The task is to find the strain along [010] under uniaxial stress at which AlGaIn2S5O (Cm) has a minimum direct gap of 1.508 eV, to within 0.010 eV. The calculations use HSE06@PBE in GPAW 26.7.0. Before these calculations, the structures had been relaxed with r2SCAN, which is not the method used for the values here. Our choice is restricted to -3.6, -2.4, -1.2 and 0 %, because these are the only settings at which a run can be done.

At -3.6 %, the starting point, the result is 1.240 eV.

With the first run at one end of the range giving too low a value, the search can only continue toward the other end. The next step is -1.2 %, which yields 1.431 eV.

Fitting a straight line through the last two results gives about -0.2 %. The next run is at 0 %, as close as we can get, and it gives 1.509 eV.

This matches the target of 1.508 eV within the tolerance, so the search stops after three runs.